## Screening of crystals that contain niobium for a chosen effective electron mass

Among 12 crystals that contain niobium, one with an effective electron mass of 1.0 mₑ, within 0.1 mₑ, was sought by calculating candidates in sequence with GPAW and LDA. Earlier calculations give the band gap for every candidate, as shown below.

```
candidate,structure,band gap (eV)
LuNbSi2O8,I-4m2,2.946
KBaZrNbO6,F-43m,2.324
Sc2TaNbO8,P-1,3.826
ScNbCo2Bi2,R3m,0.885
ScNbCo2Sb2,R3m,0.960
KNbO2,P6_3/mmc,1.241
NbAg3S4,P-43m,1.578
NbGaO4,P2/c,3.196
NbCuO3,R-3c,0.377
NbRuBi,half-Heusler,0.376
Sc2TaNbO8,P2,3.831
Nb3Al3N8,P-6,0.510
```

Earlier results show a tendency among crystals that contain niobium: a larger band gap mostly goes with a larger effective electron mass. This served as a guide for the choice.

A first calculation for ScNbCo2Sb2 gave 1.8 mₑ. With the result too high, a smaller band gap was called for, and NbRuBi (0.376 eV) came next, giving 0.3 mₑ. A straight line through the last two results put the target at a band gap of about 0.649 eV. Of the remaining candidates, Nb3Al3N8 came nearest (0.510 eV) and gave 0.8 mₑ. With the result too low, a larger band gap was called for, and ScNbCo2Bi2 (0.885 eV) came next, giving 1.0 mₑ. With this result inside the tolerance, this crystal is the one sought, found after four runs.